Locating the strain along [001] under uniaxial stress at which Ca2SnO4 (Pbam) attains a prescribed band gap

For Ca2SnO4 (Pbam), the aim is to find the strain along [001] under uniaxial stress at which the band gap comes to 2.84 eV within 0.01 eV. Calculations with PBE, carried out in the unnamed code, settle the matter. At our disposal are runs at the settings -1.5, -1, -0.5 and 0 % and at no others, and it is within this set that the answer has to be found.

We begin at 0 %, where the calculation gives 2.75 eV.

Since the first run used a boundary setting and fell short of the target, there was no choice about the direction in which to proceed. The following run, with −0.5 %, gave 2.78 eV.

A linear estimate from the last two results places the target at about −1.50 %, so the next run is made at −1.5 %, the closest setting available, and gives 2.84 eV.

The result falls within the tolerance of the target, and the search is complete after three runs.